Among 12 crystals that contain carbon, I am looking for one with a transverse speed of sound of 3.802 km/s, within 0.090 km/s. I calculate the transverse speed of sound one candidate at a time with PBE in Quantum ESPRESSO 7.5. The mean atomic mass of each candidate is already known and is listed below.

```
candidate	structure	mean atomic mass (u)
SiC	rock salt	20.05
SiPbC2	I-42d	64.83
Hf4C3N	Pm-3m	95.50
SnC	rock salt	65.36
Ni3PbC	Pm-3m	79.06
Hf2TiSi3C6	P31m	46.76
GeC	rock salt	42.32
SnC	zinc blende	65.36
Ca6SiCO2	Fm-3m	31.26
SiCO4	F-43m	17.35
Ca3CO	Pm-3m	29.65
Si4Ge3C	P-43m	42.78
```

Earlier results for crystals that contain carbon indicate that the transverse speed of sound tends to be lower when the mean atomic mass is higher, so I chose candidates with this in mind. Starting with SiC, I get 7.048 km/s for the transverse speed of sound. The value is above the target. I therefore chose Hf4C3N, with its higher mean atomic mass of 95.50 u, and got 3.865 km/s. This crystal is the one that matches the target of 3.802 km/s, so the search is complete.